### Searching among crystals that contain titanium for a given formation energy

Which of 9 crystals that contain titanium has a formation energy of −1.155 eV/atom, within 0.040 eV/atom? The formation energy is calculated with PET-OMAD-S in UPET, one candidate at a time. Previous calculations provide the mean nearest-neighbour distance for each candidate, shown in the table.

| candidate | structure | mean nearest-neighbour distance (Å) |
|---|---|---|
| TiAl4 | I4/mmm | 2.801 |
| Ti2TaNbSi8 | Amm2 | 2.498 |
| TiTaSiGe | Pmmm | 2.573 |
| Ti2VC3 | I4/mmm | 2.085 |
| Ti2WMoSe2S2 | P3m1 | 2.453 |
| Ti2MoCN2 | P3m1 | 2.097 |
| HfTiWN3 | P3m1 | 2.155 |
| ZrTiSi2 | Cmmm | 2.625 |
| Ti3Al | P6_3/mmc | 2.797 |

In earlier results for crystals that contain titanium, mean nearest-neighbour distances and formation energies mostly rise together: a larger mean nearest-neighbour distance, a higher formation energy. The selection follows this trend.

1. Starting with ZrTiSi2, the formation energy comes out at −0.595 eV/atom.
2. Too high, so next comes a crystal with a smaller mean nearest-neighbour distance: HfTiWN3, at 2.155 Å. It gives −1.281 eV/atom.
3. Too low, so next comes a crystal with a larger mean nearest-neighbour distance: Ti2WMoSe2S2, at 2.453 Å. It gives −0.761 eV/atom.

No crystal was found. Judging by the results and the search rule, the mean nearest-neighbour distance should lie between 2.155 Å and 2.453 Å, yet every remaining candidate falls outside this interval. Closest was HfTiWN3, with −1.281 eV/atom.